To identify which of 14 crystals of space group I-4m2 has a maximum zone-centre phonon frequency without LO shift of 576.1 cm⁻¹ within 20.0 cm⁻¹, we calculate the candidates one at a time with PET-OMAD-S in UPET 0.3.1.

The table below lists the mean nearest-neighbour distance of each candidate from earlier calculations.

```
candidate   mean nearest-neighbour distance (Å)
Cd2HgTe2Se                                 2.73
TiSi2C3                                    1.92
Cd4SnSeS4                                  2.57
Zr2TiMoN4                                  2.17
ScAl2N3                                    1.94
Hg5Se2S3                                   2.58
AlGa4Sb5                                   2.65
Hg5Se4S                                    2.62
Sc2SeS2                                    2.50
YGeSbS4                                    2.70
Zn2HgTe2Se                                 2.59
GaSb2AsP2                                  2.52
BeCd2Se3                                   2.45
B3SbAs2                                    2.11
```

Among crystals of space group I-4m2, a larger mean nearest-neighbour distance mostly goes with a lower maximum zone-centre phonon frequency without LO shift in earlier results. We use this trend to choose the next candidate.

We start with BeCd2Se3, whose maximum zone-centre phonon frequency without LO shift comes out at 470.2 cm⁻¹. The value falls short of the target, and we choose Zr2TiMoN4, whose mean nearest-neighbour distance is smaller at 2.17 Å. It gives 583.8 cm⁻¹. The result identifies this crystal as the one sought.